A search is made among 11 crystals that contain arsenic for a maximum zone-centre phonon frequency without LO shift of 364.18 cm⁻¹, within 3.00 cm⁻¹. One candidate at a time is calculated, with GFN1-xTB in tblite.

Known volume per atom of the candidates, from previous calculations:

| candidate | volume per atom (Å³) |
|---|---|
| In5As3P2 (Imm2) | 27.40 |
| Al2GaAsP2 (Cm) | 21.84 |
| Al4Ga3As7 (R3m) | 22.64 |
| AlGa3As3P (Pm) | 23.03 |
| In5AsP3N (Cm) | 24.61 |
| Al3As2P (Cmc2_1) | 21.49 |
| Ga4SbAs2P (Amm2) | 24.81 |
| In7AsP6 (Cm) | 26.80 |
| Al6AsP5 (R3) | 21.44 |
| Al4In3As3P4 (R3m) | 23.32 |
| In6AsP5 (Pm) | 26.85 |

Previous results for crystals that contain arsenic indicate that a larger volume per atom mostly comes with a lower maximum zone-centre phonon frequency without LO shift. Candidates were chosen with this in mind.

Al6AsP5 is calculated first. Its maximum zone-centre phonon frequency without LO shift comes out as 386.56 cm⁻¹.

Since the last value exceeds the target, a candidate with a larger volume per atom is chosen. Al4Ga3As7 (22.64 Å³) gives 362.18 cm⁻¹.

This crystal meets the target. The search was completed in two runs.